### Determination of the biaxial strain in the (11-20) plane that gives ZrCo6Ge6 (P6/mmm) the required volume per atom

The aim is to find the biaxial strain in the (11-20) plane at which the volume per atom of ZrCo6Ge6 (P6/mmm) reaches 12.208 Å³, within 0.030 Å³. This is determined by calculations with LDA in VASP. Runs can be carried out at -1.6, -0.8, 0, +0.8 and +1.6 % only.

Starting at 0 %, the value obtained is 12.465 Å³. At this stage the result is too high. It is known that stretching a crystal usually gives it more volume. The search therefore moves to -0.8 %, where the calculated value is 12.336 Å³. A straight line through the last two runs reaches the target at about -1.59 %. The nearest available setting is -1.6 %, which gives 12.210 Å³. As this lies within the tolerance, the search terminates here.